The aim was to identify, among 14 crystals that contain vanadium, a crystal whose formation energy is −2.3689 eV/atom to within 0.1000 eV/atom, with each candidate calculated in turn by PBE in GPAW 26.7.0. Table entries below give the mean nearest-neighbour distance of each candidate as known from earlier calculations.

| candidate | mean nearest-neighbour distance (Å) |
|---|---|
| VCo2Pb (Heusler) | 2.65 |
| TaVO5 (Pm) | 1.83 |
| VB2 (P6/mmm) | 1.92 |
| HfTi2VO8 (Pm) | 1.85 |
| Ta3Nb2VN6 (P3) | 2.05 |
| HfTi2VN4 (P2/m) | 2.14 |
| V2WGe6 (C222) | 2.61 |
| Ta4NbVC2N4 (P3m1) | 2.20 |
| V2Cl (C222) | 2.41 |
| ZrVC2 (P4/mmm) | 2.21 |
| V2RuW (Heusler) | 2.64 |
| VFeSb (half-Heusler) | 2.51 |
| ZrHfTiVO8 (Cmm2) | 1.93 |
| HfVSi4 (Amm2) | 2.53 |

Earlier results for crystals that contain vanadium show that those with a larger mean nearest-neighbour distance mostly have a higher formation energy. This guides the choice among the candidates.

We began with HfTi2VN4, whose formation energy comes out as −1.4782 eV/atom. As the result is too high, VB2 was taken next because of its smaller mean nearest-neighbour distance, 1.92 Å, and it gives −0.7294 eV/atom. The result for VB2 runs counter to the rule of thumb and lies further from the target, so the mean nearest-neighbour distance does not settle the matter by itself. With the result above the target, we turned to TaVO5, whose mean nearest-neighbour distance of 1.83 Å is smaller, and found −2.4232 eV/atom. This matches the target of −2.3689 eV/atom within the tolerance, so this crystal is the one in question.